To find a crystal among 11 crystals of space group Cm whose band gap is 0.8 eV, within 0.1 eV, we run WC calculations in SIESTA 5.4.2 for one candidate at a time.

Earlier calculations give the volume per atom for every candidate, as listed in the following table.

\begin{tabular}{lr}
\hline
candidate & volume per atom (Å³) \\
\hline
GaCd2CuSe4 & 25.455 \\
Al4In2Sb3As3 & 27.986 \\
Ga5InSb3As3 & 26.993 \\
Zr2HfGeO8 & 13.393 \\
NbVSe5 & 27.753 \\
KNO2 & 18.664 \\
Cd5SeS4 & 25.582 \\
Al5Sb2As2P & 24.979 \\
Nb2O5 & 12.722 \\
Al4SbP3 & 22.720 \\
SiGe4Sn3 & 27.251 \\
\hline
\end{tabular}

For crystals of space group Cm, a larger volume per atom mostly goes with a smaller band gap, as earlier results show. We use this to choose among the candidates.

For NbVSe5, the first candidate, the result is 0.0 eV. The result is too low. Following the rule of thumb, we pick Al5Sb2As2P, which has a smaller volume per atom of 24.979 Å³, and obtain 0.8 eV. The result agrees with 0.8 eV within the tolerance, so this is the crystal that was sought.